The hunt through crystals that contain calcium for a given elastic constant C11

The search covers 10 crystals that contain calcium, looking for one with an elastic constant C11 of 260 GPa, within 9 GPa. Each candidate is calculated separately with MACE-MPA-0 in MACE.

Earlier calculations supply one number per candidate, the mean nearest-neighbour distance:

\begin{tabular}{lrr}
\hline
candidate & structure & mean nearest-neighbour distance (Å) \\
\hline
Ca2ZnO3 & P-3m1 & 2.312 \\
CaZn5CdCo5 & P3m1 & 2.551 \\
CsCaI2Cl & P4/mmm & 3.173 \\
CaNbAsO6 & P312 & 1.946 \\
SrCa3 & Cu3Au type & 4.005 \\
CaZn3O4 & P3m1 & 2.032 \\
CaPt6PbO8 & Pm-3 & 2.139 \\
BaCaSn2O6 & Fm-3m & 2.235 \\
SrCaCd2O4 & P4/mmm & 2.303 \\
SrCaVO4 & I4mm & 2.078 \\
\hline
\end{tabular}

Within crystals that contain calcium, earlier results link a larger mean nearest-neighbour distance to a lower elastic constant C11 in most cases. That link steers the choice.

For SrCa3, the first candidate, the result is 18 GPa. The value is below the target, so the next choice is BaCaSn2O6, with a smaller mean nearest-neighbour distance of 2.235 Å, and it gives 268 GPa. That matches the target of 260 GPa within the tolerance, so the search ends with this crystal.